# Biaxial strain in its plane needed for a chosen mean nearest-neighbour distance in VSnS4 (single layer)

We looked for the biaxial strain in its plane at which the mean nearest-neighbour distance of VSnS4 (single layer) comes to 2.429 Å, allowing a tolerance of 0.001 Å. Each run used PET-OMat-S in UPET. Bear in mind that we can only look at -2, -1, 0, +1 and +2 %, since those are the settings for which runs can be done here.

The search begins at -2 %, which gives 2.418 Å. The value so far is too low. Since stretching a crystal usually moves its atoms apart, the next setting to try is -1 %, which gives 2.423 Å.

A straight-line estimate through the last two runs lands at about +0.2 %. Since 0 % is the nearest available setting, that was run next, giving 2.429 Å. That meets the target within the tolerance, which ends the search after three runs.